# Crystals of two elements: selection by mean nearest-neighbour distance

Which of 11 crystals of two elements has a mean nearest-neighbour distance of 2.4330 Å, within 0.0500 Å? To answer this, the mean nearest-neighbour distance is calculated for one candidate at a time with PET-OMat-S in UPET.

Known values of the mean atomic mass for all candidates appear in the table below.

| candidate | structure | mean atomic mass (u) |
|---|---|---|
| ZrSi | Pnma | 60 |
| Si9Ge5 | Imm2 | 44 |
| SrS3 | Aea2 | 46 |
| InAu | CsCl type | 156 |
| Ti2Al3 | R-3m | 35 |
| PtTe | NiAs type | 161 |
| SiC3 | P6_3mc | 16 |
| SiC | P6_3mc | 20 |
| CaPb | P4/mmm | 124 |
| CeO2 | rutile | 57 |
| MnZn4 | Im-3m | 63 |

For crystals of two elements, earlier results indicate that the mean nearest-neighbour distance is mostly larger where the mean atomic mass is higher. This trend guides the choice.

1. Calculation begins with SiC3, which gives 1.6547 Å.
2. A higher mean atomic mass is needed after this low result, and MnZn4, at 63 u, is calculated next, giving 2.4952 Å.
3. Joining the last two results by a straight line gives a mean atomic mass of roughly 60 u for the target. With a mean atomic mass of 60 u, ZrSi is the closest of those left, and its result is 2.6047 Å.
4. With ZrSi, the value moves away from the target despite the rule of thumb, so the mean atomic mass cannot be all that counts. The search proceeds. Since the result exceeds the target, the next candidate is Si9Ge5, with a lower mean atomic mass of 44 u. Its result is 2.4000 Å.

Since its value falls within the tolerance, this crystal is the one sought.